Which of these 10 crystals of space group P4/mmm has a density of 3.384 g/cm³, within 0.100 g/cm³? We calculate the density one candidate at a time with r2SCAN+D3(BJ) in GPAW 26.7.0. The mean atomic mass of each candidate is already known and listed here.

```
candidate   mean atomic mass (u)
CsPbI2Br                  134.76
Cs2CdCl2F2                 69.59
CsGeI2Br                  107.85
K2CdH2Br2                  50.35
CsSnI2Br                  117.06
KNaH2                      16.03
Na2HF                      16.50
NaAgCl2                    50.44
CsAgF2                     69.69
CsPbIBr2                  125.36
```

We can use what is known for crystals of space group P4/mmm. In earlier results, those with a higher mean atomic mass mostly had a higher density, so that is how we pick.

1. Starting with KNaH2, we get 1.480 g/cm³.
2. Too low. We move to a higher mean atomic mass and take CsAgF2, with 69.69 u, which gives 5.520 g/cm³.
3. A linear estimate through the last two points suggests a mean atomic mass near 41.32 u. K2CdH2Br2, with 50.35 u, is the nearest candidate left, and it gives 3.367 g/cm³.

The search ends with K2CdH2Br2 at 3.367 g/cm³, after three runs.